### Search of crystals of four elements for a specified value of shear modulus

The aim is to identify which of 10 crystals of four elements has a shear modulus of 20.85 GPa, within 3.00 GPa. The shear modulus is calculated for one candidate at a time, using MACE-MPA-0+D3(BJ) in MACE 0.3.16.

Values of the mean nearest-neighbour distance from earlier calculations are available for each candidate and are shown in the table below.

```
candidate,structure,mean nearest-neighbour distance (Å)
Mg2TiSnO6,R3,1.98
NiPtRu2Ge4,Pm,2.43
Ga4Te2SeS,Pm,2.46
In5SbAs2P2,Imm2,2.61
Sr2TiSnO6,Fm-3m,2.13
AlGa2In9Se12,P31m,2.61
Be3Cd3Se5S,P3m1,2.32
Sc2GaInO6,P-3m1,2.07
Ba2TiPbO6,P4/mmm,2.20
ScGaIn2As4,P3m1,2.58
```

For crystals of four elements, previous results indicate that the shear modulus is mostly lower where the mean nearest-neighbour distance is larger. The next candidate is chosen on this basis.

The search begins with NiPtRu2Ge4. Its shear modulus is calculated to be 69.52 GPa. The target has been exceeded, which calls for a larger mean nearest-neighbour distance. The next candidate is In5SbAs2P2, with 2.61 Å, and the result is 21.18 GPa. This crystal meets the criterion, and no further candidates need to be examined.